**A wanted density for Si2GeO6 (C2): finding the right biaxial strain in the (001) plane**

In this example, the biaxial strain in the (001) plane is sought at which the density of Si2GeO6 (C2) reaches 3.159 g/cm³, within 0.010 g/cm³. The question is answered by calculations with rigid-ion Morse in LAMMPS 22 Jul 2025. It should be kept in mind that runs are possible at -2.4, -1.2, 0, +1.2 and +2.4 % and at no other settings.

At +2.4 %, the first run gives 2.886 g/cm³. So far the result is too low. It is known that stretching a crystal usually lowers its density. Accordingly, 0 % is tried next, and 3.018 g/cm³ is obtained. A linear estimate from the last two runs puts the target at about -2.6 %. Since the nearest setting that can be used is -2.4 %, the next run is made there. It gives 3.153 g/cm³. The required accuracy has been reached, and the search is finished with three runs.

For reference, every run made so far is given below, in order.

<table>
<tr><th>strain (%)</th><th>density (g/cm³)</th></tr>
<tr><td>2.4</td><td>2.886</td></tr>
<tr><td>0</td><td>3.018</td></tr>
<tr><td>-2.4</td><td>3.153</td></tr>
</table>